This section determines the strain along the line at right angles to a shortest lattice vector under uniaxial stress at which As (single layer) has a band gap of 0.361 eV, to within 0.010 eV, using PBEsol calculations in GPAW 26.7.0. Only a fixed set of settings could be run, namely 0, +1, +2 and +3 %.

I began at 0 %, which gave 0.152 eV.

Since the first result, taken at the outermost setting, was too low, only one direction was left to explore. The next run used +1 % and returned 0.239 eV.

A straight line through the last two runs reaches the target at about +2.4 %. The nearest available setting is +2 %, and it gave 0.297 eV.

A linear estimate from the last two results puts the target near +3.1 %. I used the closest available setting, +3 %, which gave 0.360 eV.

The result meets the target of 0.361 eV within the tolerance, which ended the search after four runs.